Using PET-OMat-S in UPET 0.3.1, the shear modulus of 11 crystals that contain manganese is calculated one candidate at a time until one lies within 2.00 GPa of 68.36 GPa. The following table gives each candidate with its volume per atom, taken from earlier calculations.

| candidate | volume per atom (Å³) |
|---|---|
| MnFePd3Pt3 (Amm2) | 14.9 |
| Ti3TaMn4 (Fmmm) | 13.6 |
| MnFe3Ni2Pd2 (P4mm) | 12.8 |
| Mn3FeNi4 (P4/mmm) | 12.0 |
| La4MnFeCo2Si4 (I-42m) | 20.3 |
| Sr3HfMn2O9 (P4/mmm) | 12.6 |
| MnNi9Pt2 (Cmmm) | 11.9 |
| Ti8Mn4BeOs3 (Pm-3m) | 13.9 |
| Mn3AuIrMo3 (Pm) | 13.8 |
| Mn3Zn2In (P4/mmm) | 14.9 |
| Sr2MnO3 (C2/c) | 16.5 |

For crystals that contain manganese, earlier results indicate that the shear modulus is mostly lower where the volume per atom is larger. The choice of candidates follows this.

1. The search begins with Sr3HfMn2O9. Its shear modulus is 92.28 GPa.
2. Above the target, the search moves to a larger volume per atom and takes MnFePd3Pt3 (14.9 Å³). This gives 68.21 GPa.

This crystal satisfies the tolerance and is the one looked for, and the search concludes after two runs.